# A worked search through crystals of space group Pmmm that contain nickel for a given density

The question is which of 14 crystals of space group Pmmm that contain nickel has a density of 6.376 g/cm³, within 0.200 g/cm³. It is answered by calculating the density of the candidates one by one, with PET-OMat-S in UPET.

The mean atomic mass of each candidate is already known and is listed in the following table.

| candidate | mean atomic mass (u) |
|---|---|
| TiAlCoNi | 48.1 |
| MnFe3Ni2Pt2 | 91.3 |
| FeNiPdRh | 81.0 |
| MnFe2Ni5Pt4 | 103.4 |
| NiPtRu2 | 114.0 |
| MnFe2Ni7Pt2 | 80.6 |
| Fe2Ni3Ru3 | 73.9 |
| NiIr | 125.5 |
| Ni3Au | 93.3 |
| FeNi2Pt | 92.1 |
| Mn3Co2Ni7 | 57.8 |
| Nb2CoNi | 75.9 |
| Fe2Ni2PdPt3 | 115.1 |
| TaGaNi3Cu3 | 77.2 |

For crystals of space group Pmmm that contain nickel, the mean atomic mass and the density have mostly risen together in earlier results: a higher mean atomic mass went with a higher density. The next candidate is chosen on this basis. To begin with, the density of NiPtRu2 is calculated. It is 13.949 g/cm³. The value is too high. The next candidate is therefore TiAlCoNi, whose mean atomic mass of 48.1 u is lower, and 6.322 g/cm³ is found for it. The crystal that was sought has thus been found.